**Search over strain along [11-20] under uniaxial stress for a chosen volume per atom in Rh (hcp)**

Aim: find the strain along [11-20] under uniaxial stress at which Rh (hcp) has a volume per atom of 13.86 Å³, within 0.01 Å³. Calculations with MEAM in LAMMPS. Runs can be set up at 0, +0.8, +1.6 and +2.4 %. Intermediate settings are not possible.

Run 1, at 0 %, gives 13.73 Å³. Current value: too low. Since stretching a crystal usually gives it more volume, the next setting is +1.6 %. Result: 13.84 Å³. Still short of the target. Next run further on, at +2.4 %: 13.90 Å³. The target 13.86 Å³ falls between the results of the neighbouring settings +1.6 % and +2.4 %. Neither is within tolerance. Best available: +1.6 %, 13.84 Å³. By linear interpolation the target would be reached near +1.87 %.